The goal is to find, among 10 crystals of space group Pmm2 that contain phosphorus, one with a Young's modulus of 69.07 GPa to within 1.00 GPa. We compute the Young's modulus candidate by candidate, using PET-OMat-S in UPET.

Here is the formation energy for every candidate, taken from earlier calculations:

| candidate | formation energy (eV/atom) |
|---|---|
| GaInAsP | -0.2766 |
| Ga4SbAs2P | -0.2816 |
| GaInBiP | -0.0486 |
| GaInSbP | -0.1538 |
| ZnSnSbP | -0.0759 |
| TaNb3As2P2 | -0.7880 |
| AlGa3SbP3 | -0.3589 |
| Al4SbPN2 | -0.5552 |
| Ga2In2SbAs2P | -0.2131 |
| Mg3AsP | -0.5760 |

So for crystals of space group Pmm2 that contain phosphorus, earlier results say the formation energy and the Young's modulus mostly move in opposite directions. A higher formation energy tends to mean a lower Young's modulus, and we pick on that basis.

1. Starting with TaNb3As2P2, we get a Young's modulus of 244.77 GPa.
2. The result exceeds the target, and the search turns to a higher formation energy. The choice is GaInBiP, at -0.0486 eV/atom, which yields 42.27 GPa.
3. If the change between the last two results were linear, the target would sit at a formation energy of about -0.1465 eV/atom. Among those left, GaInSbP is closest at -0.1538 eV/atom. It gives 69.48 GPa.

This is the crystal that meets 69.07 GPa, and we stop.